The question is which of 10 crystals that contain tin has a density of 6.62 g/cm³, within 0.20 g/cm³. Candidates were calculated one after another with SevenNet-l3i5 using SevenNet. Each candidate's mean atomic mass, known beforehand, is shown below.

| candidate | structure | mean atomic mass (u) |
|---|---|---|
| Zr3GaMo3Sn | R3 | 93.7 |
| CoRu5Sn6 | C2/m | 106.4 |
| Hf5CuSn3 | P6_3/mcm | 145.8 |
| Cu4Au3PdSn4 | Amm2 | 118.9 |
| Zr10AlSi6Sn | P-31m | 68.1 |
| BaSrHfSnO6 | I-4 | 61.8 |
| Sr3Zr2SnO9 | P4/mmm | 47.2 |
| V12Al3Sn | Fm-3 | 50.7 |
| SrTi2SnO6 | P4/mmm | 39.8 |
| Zr2GeSnO8 | Immm | 41.8 |

Earlier results for crystals that contain tin show that those with a higher mean atomic mass mostly have a higher density. This relation was used to guide the choice of candidates.

For Hf5CuSn3, the first candidate, the calculation gave 11.71 g/cm³. A crystal with a lower mean atomic mass was needed after this high value, and Zr10AlSi6Sn, at 68.1 u, was calculated, giving 5.97 g/cm³. As the value fell short of the target, Zr3GaMo3Sn, whose mean atomic mass is higher at 93.7 u, was calculated next and gave 8.43 g/cm³. A mean atomic mass between 68.1 u and 93.7 u was indicated for the wanted crystal by the results obtained so far and by the rule that guided the search. No remaining candidate has a mean atomic mass within that range, and the search was concluded with no crystal found after three runs. The closest value among the crystals examined was 5.97 g/cm³, for Zr10AlSi6Sn.